In search of the right biaxial strain in the (0001) plane: the volume per atom of TiO (P-62m)

My question here is simple: what biaxial strain in the (0001) plane brings the volume per atom of TiO (P-62m) to 10.096 Å³, give or take 0.020 Å³? To find out, I ran HSE06 calculations in the unnamed code. The settings available to me were limited to -1.5, -0.75, 0, +0.75 and +1.5 %.

My first run, at -0.75 %, gives 10.002 Å³. So far the value was too low. It is well established that stretching a crystal usually gives it more volume, so the next setting to try was 0 %, and it gave 10.096 Å³. That is close enough to the target of 10.096 Å³, so the search ends after two runs.